# Dependence of the in-plane stress of Ag2O (Pn-3m) on biaxial strain in the (110) plane

At what biaxial strain in the (110) plane does Ag2O (Pn-3m) have an in-plane stress of −0.075 GPa, within 0.004 GPa? Calculations with PBEsol in VASP answer this. The data cover the settings -1.6, -0.8, +0.8 and +1.6 % and no others.

The search begins at +0.8 %, with a result of −0.068 GPa. This is too high. A single run does not show which way to go, so a second run is made at −1.6 %. It gives 0.141 GPa. With the previous step in the wrong direction, the run at +1.6 % follows and returns −0.077 GPa. That result meets the target of −0.075 GPa within the tolerance, so no further runs are needed. An exact value of −0.075 GPa corresponds, by interpolation, to about +1.422 %.